**Selecting among crystals that contain copper by their mean nearest-neighbour distance**

Which of 12 crystals that contain copper has a mean nearest-neighbour distance of 2.5470 Å, within 0.0200 Å? The mean nearest-neighbour distance was calculated for one candidate at a time with PET-OMAD-S in UPET. The following table gives the previously known mean atomic mass for every candidate.

\begin{tabular}{lrr}
\hline
candidate & structure & mean atomic mass (u) \\
\hline
Al2Cu2Se3S & C2 & 56.3 \\
Al2CuGeC & P3m1 & 40.4 \\
In4Cu4Se7S & Imm2 & 81.1 \\
FeNi4CuS8 & F-43m & 43.6 \\
Sc3Cu2AuSi3 & Amm2 & 60.4 \\
Cs2AlCuCl6 & P-3m1 & 56.9 \\
Cu3Pt & Cu3Au type & 96.4 \\
TiGa5Cu2 & I4/mmm & 65.4 \\
CuSe & P6\_3/mmc & 71.3 \\
AlCuTe2 & P3m1 & 86.4 \\
CuAgI2 & P-4m2 & 106.3 \\
KCu2Se2 & I4/mmm & 64.8 \\
\hline
\end{tabular}

Within crystals that contain copper, the mean atomic mass and the mean nearest-neighbour distance have mostly risen together in earlier results, those with a higher mean atomic mass having a larger mean nearest-neighbour distance. The next candidate is chosen accordingly. The first candidate is KCu2Se2, whose mean nearest-neighbour distance comes out as 2.6204 Å. As the result exceeds the target, the search moves to a lower mean atomic mass. The next candidate, Al2Cu2Se3S (56.3 u), yields 2.3152 Å. Linear estimate from the last two points: target at a mean atomic mass of about 62.8 u. Closest remaining candidate: Sc3Cu2AuSi3, at 60.4 u. Result: 2.5376 Å. This crystal meets the target within the tolerance and is the one sought.